This section asks what biaxial strain in the (001) plane brings the volume per atom of Al4Bi2O9 (Pbam) to 11.7 Å³. A tolerance of 0.1 Å³ applies, and the calculations use PET-OMAD-S in UPET 0.3.1. Runs can be carried out at -1, 0, +1 and +2 %, and at no other setting.

The search begins at 0 %, which yields 11.9 Å³. The value so far is too high. It is known that stretching a crystal usually gives it more volume. The next run therefore uses -1 %, which gives 11.7 Å³. This lies within the tolerance of the target, and the search ends.